The target here is a density of 5.73 g/cm³ for CuSnO2 (P4mm), accepted within 0.01 g/cm³. Runs at different values of the strain along [001] under uniaxial stress are calculated with PBE+D3(BJ) in GPAW until one meets it. No run can be made at settings other than 0, +1.5, +3 and +4.5 %.

Starting at 0 %, the calculation returns 5.89 g/cm³.

Because stretching a crystal usually lowers its density, and the value so far is too high, the workflow moves to +1.5 %. This run gives 5.82 g/cm³.

A straight line through the last two runs reaches the target at about +3.4 %. The nearest available setting is +3 %, which gives 5.75 g/cm³.

The change was in the right direction but too small. Moving further, to +4.5 %, gives 5.69 g/cm³.

The target of 5.73 g/cm³ lies between the results for +3 % and +4.5 %, which are neighbouring settings, but neither result is within the tolerance. The closest is +3 %, with 5.75 g/cm³. A straight line between the two results reaches the target at about +3.5 %.

Here is the complete set of runs from this workflow, arranged by the order of execution.

| strain (%) | density (g/cm³) |
|---|---|
| 0 | 5.89 |
| 1.5 | 5.82 |
| 3 | 5.75 |
| 4.5 | 5.69 |